One candidate at a time, calculations with PBEsol+U in Quantum ESPRESSO determine the minimum direct gap until one of 11 crystals of three elements gives 0.43 eV within 0.10 eV. Each candidate already has a calculated volume per atom from earlier work, listed here:

| candidate | volume per atom (Å³) |
|---|---|
| HfTiO4 (I-4m2) | 12.7 |
| PbTiO3 (Amm2) | 12.3 |
| PbTiO3 (cubic perovskite) | 12.1 |
| TiZnF6 (R-3) | 13.6 |
| Zn4Se3S (P-43m) | 21.7 |
| MgZn3Se4 (P-4m2) | 23.3 |
| BaTiTe3 (P3m1) | 32.8 |
| FeRuTe4 (P2/m) | 22.1 |
| Zn3HgSe4 (P-4m2) | 23.9 |
| BaTiO3 (P3m1) | 13.7 |
| ZnHgS2 (P3m1) | 22.3 |

For crystals of three elements, earlier results link a larger volume per atom to a smaller minimum direct gap in most cases. The choice of the next candidate follows this trend.

The first candidate is HfTiO4. Its minimum direct gap is 2.90 eV. That is too high, so the next candidate has a larger volume per atom: Zn3HgSe4, with a volume per atom of 23.9 Å³. It gives 0.47 eV. This crystal meets the target of 0.43 eV, so no further candidate follows.